To find the biaxial strain in the (0001) plane at which SiSn3 (P3m1) has a mean nearest-neighbour distance of 2.6574 Å, within 0.0020 Å, a series of GFN1-xTB calculations was run in tblite. Only the settings -3, -2, -1 and 0 % were available for the runs.

A first calculation at -1 % returns 2.6687 Å. At this point the result is too high. It is known that stretching a crystal usually moves its atoms apart. This points the search toward -2 %, where the value is 2.6613 Å.

The result moved toward the target without reaching it, and we continue to -3 %, which yields 2.6530 Å. Both neighbouring settings, -3 % and -2 %, miss the tolerance, although the target of 2.6574 Å lies between their results. The search therefore reports -2 % as the closest, with 2.6613 Å. Interpolating linearly between the two results gives an estimate of about -2.5 %.